We seek the strain along [010] under uniaxial stress at which W2MoO9 (Cmmm) has a mean nearest-neighbour distance of 1.9057 Å, to within 0.0006 Å. The answer comes from PET-OMAD-S calculations run in UPET. The accessible settings are limited to -2.4, -1.2, 0, +1.2 and +2.4 %.

The search begins at -1.2 %, which yields 1.8956 Å. So far the value is too low. The relevant fact is that stretching a crystal usually moves its atoms apart. Accordingly, +1.2 % is tried next. Its result is 1.9039 Å. The last change brought the value closer without reaching the target. A further step to +2.4 % gives 1.9071 Å. The settings +1.2 % and +2.4 % are neighbours, and their results enclose the target of 1.9057 Å. Both fall outside the tolerance. Of the two, +2.4 % is closer, with 1.9071 Å. The target would be reached at about +1.9 % on a straight line between them.